**Looking among sheets that contain sulfur for one with the wanted electron affinity**

Among 12 sheets that contain sulfur, I looked for one with an electron affinity of 4.356 eV to within 0.050 eV. The calculations were done with LAK in VASP 6.6.1, one candidate at a time. I should mention that the geometries were relaxed with PBE+D3(BJ) before these calculations were done. From earlier calculations, the band gap of each candidate is already known. Here they are:

```
candidate                    form  band gap (eV)
MoS2                 single layer            1.9
ZrHfSeS3                 2 layers            1.3
HfS2                     4 layers            1.6
InS                      2 layers            2.1
PtS2                     2 layers            1.1
ZrHf2S6              single layer            1.7
WS2         turned 180°, S over S            1.8
Hf2SnSe3S3               2 layers            0.9
Mo2SeS3                  2 layers            1.4
SnS2                     4 layers            2.1
ZrSn3S8                  2 layers            1.4
ZrSeS                    4 layers            0.9
```

Earlier results for sheets that contain sulfur show that those with a larger band gap mostly have a smaller electron affinity, so I used that to guide the choice.

Starting with ZrSeS, the result was 5.217 eV. The result lies above the target. The next candidate was HfS2, with a larger band gap of 1.6 eV, and it gave 5.111 eV. Since the result is above the target, I moved to a larger band gap and took InS (2.1 eV), which gave 4.354 eV. Since that is close enough to 4.356 eV, this crystal is the one the search was meant to find, and the search ends after three runs.